**Candidates among cadmium-doped crystals with a prescribed substitution energy**

Calculations with PBEsol in the unnamed code, performed for one candidate at a time, were used to find which of 8 cadmium-doped crystals has a substitution energy of 6.4 eV, within 0.2 eV.

For each candidate, the table below lists the distance to the site's neighbours from earlier calculations.

| candidate | crystal structure | defect | mean distance to neighbours (Å) |
|---|---|---|---|
| Mg3Sc | Cu3Au type | Cd-doped, cell of 32 atoms | 3.1387 |
| Ga2Se3 | Cc | Cd-doped, cell of 50 atoms | 2.6174 |
| Al4Ga3P7 | R3m | Cd-doped, cell of 42 atoms | 2.4995 |
| AlGa2InO6 | R3 | Cd-doped, cell of 40 atoms | 2.1898 |
| ScN | rock salt | Cd-doped, cell of 54 atoms | 2.3573 |
| AuSn | NiAs type | Cd-doped, cell of 32 atoms | 2.9063 |
| GaCuSiSe4 | I-4 | Cd-doped, cell of 35 atoms | 2.6060 |
| AlAs | NiAs type | Cd-doped, cell of 48 atoms | 2.7441 |

Among cadmium-doped crystals, a larger distance to the site's neighbours has mostly gone with a lower substitution energy in earlier results. The search was guided by this relation.

For Cd-doped Ga2Se3, the first candidate, the calculated substitution energy is 0.9 eV. The result falls short of the target. Moving to a smaller distance to the site's neighbours, we calculated Cd-doped AlGa2InO6 (2.1898 Å) and obtained 7.1 eV. Being too high, the value calls for a larger distance to the site's neighbours. For Cd-doped ScN, with 2.3573 Å, the result is 6.4 eV. Since its value matches the target of 6.4 eV within the tolerance, this crystal is the one that was looked for.